### Finding the pressure that gives SnSe2 (CdI2 type) the wanted lattice parameter a

For SnSe2 (CdI2 type), we search for the pressure that gives a lattice parameter a of 3.758 Å, within 0.003 Å. Each run uses LDA in CP2K. Only 0, 2, 4, 6 and 8 GPa are available as settings for the runs.

We start at 0 GPa and get 3.807 Å. So far the result is too high. We know that pressure usually shortens the lattice parameters, so the next run uses 4 GPa and gives 3.777 Å. A straight line through the last two runs reaches the target at about 6.5 GPa. The nearest available setting is 6 GPa, which gives 3.759 Å. The result falls within the tolerance, and we stop after three runs.

The following table collects the runs described above in the order in which they were carried out.

```
pressure (GPa),a (Å)
0,3.807
4,3.777
6,3.759
```